### Volume per atom among crystals that contain aluminium

Which of 11 crystals that contain aluminium has a volume per atom of 14.74 Å³, within 0.50 Å³? Candidates are calculated one after another with PET-MAD-S 1.6 in UPET 0.3.1. The mean atomic mass of each candidate is already known:

| candidate | structure | mean atomic mass (u) |
|---|---|---|
| Al3Cu2 | P-3m1 | 42 |
| Al5CuW2 | P4/mmm | 71 |
| Al2PN | P4/mmm | 25 |
| Al2GaInSb4 | R3m | 91 |
| Al2MoB2 | Imm2 | 34 |
| AlGa3Sb2N2 | Cm | 63 |
| AlCo3C | Pm-3m | 43 |
| Al4RuOs | C2/m | 67 |
| AlGa3Sb2P2 | Amm2 | 68 |
| Al4SbAs2P | Pmm2 | 51 |
| AlF3 | R-3c | 21 |

The choice is guided by earlier results for crystals that contain aluminium: those with a higher mean atomic mass mostly have a larger volume per atom.

For Al2GaInSb4, the first candidate, the calculation gives 30.67 Å³. Since the result exceeds the target, Al3Cu2 follows, its mean atomic mass being lower at 42 u. The result is 14.59 Å³. The search ends here, since this crystal meets the target of 14.74 Å³.